For Sb2S3 (R-3m), the biaxial strain in the (0001) plane is sought at which the band gap comes to 0.289 eV, with a tolerance of 0.006 eV. Each run uses PBE+D3(BJ) as implemented in VASP 6.6.1. The available runs are restricted to the settings -2.4, -1.2, 0 and +1.2 %.

The first run, at 0 %, gives 0.208 eV.

As the value is too low and its dependence on the setting is not yet known, the next run is placed at -2.4 %. It gives 0.293 eV. This lies within the tolerance, and the search is complete after two runs.